# Matching a required extinction coefficient at 193 nm within a set of crystals that contain oxygen

The task is to find which of 9 crystals that contain oxygen has an extinction coefficient at 193 nm of 1.52, within 0.06. The extinction coefficient at 193 nm is calculated for one candidate at a time with SCAN in VASP.

The table below collects the band gap of all candidates, as obtained in earlier calculations.

```
candidate,structure,band gap (eV)
Ba3SnO4,Amm2,2.0
Ta2PbBi2O9,I4/mmm,2.1
ScTaSn2O6,Fm-3m,2.2
BaHfSb2O8,P-3m1,3.0
BaHfP2O8,P-3m1,5.1
LaAlO3,R-3c,4.5
SrCaSn2O6,P4/mmm,2.3
LiNbO3,P4mm,2.2
AgNbO3,P4mm,1.7
```

The choice of candidate follows a trend from earlier results for crystals that contain oxygen: where the band gap is larger, the extinction coefficient at 193 nm is mostly lower. First calculated is Ba3SnO4. Its extinction coefficient at 193 nm comes out as 0.91. The result is too low, so the next candidate has a smaller band gap: AgNbO3, with 1.7 eV. It gives 1.52. This crystal meets the target of 1.52, found after two runs.